# Which pressure gives LiNbO3 (R3c) the density we want

The question here is at which pressure the density of LiNbO3 (R3c) reaches 4.597 g/cm³, within 0.010 g/cm³. We answer it with PBE calculations in SIESTA 5.4.2. Runs can only be done at the following settings: 0, 1.5, 3 and 6 GPa.

At 1.5 GPa, the first calculation gives 4.544 g/cm³. So far the result is too low. The physics helps here: pressure raises the density. Following that, we go to 6 GPa, which gives 4.711 g/cm³.

A linear estimate based on the last two runs lands at about 2.9 GPa. The run at the nearest setting, 3 GPa, gives 4.602 g/cm³. That lands within the tolerance, so we are done after three runs.